Which biaxial strain in the (0001) plane gives Si2Ge (P-3m1) the wanted minimum direct gap

This entry records a search over biaxial strain in the (0001) plane for Si2Ge (P-3m1). The target is a minimum direct gap of 0.968 eV, within 0.030 eV, and each run is a PBEsol calculation in GPAW 26.7.0. The available runs cover -2, -1, 0, +1 and +2 % and nothing in between.

My first calculation is at 0 %. It gives 1.129 eV. That is too high, and one run does not tell me which way to go, so I try -1 % next. It gives 1.272 eV. A straight line through the last two runs reaches the target at about +1.1 %. The nearest setting available is +1 %, which gives 0.951 eV. This lies close enough to the target of 0.968 eV, and I stopped after three runs.

For reference, here are all the runs from this entry, in the order they were made.

| strain (%) | minimum direct gap (eV) |
|---|---|
| 0 | 1.129 |
| -1 | 1.272 |
| 1 | 0.951 |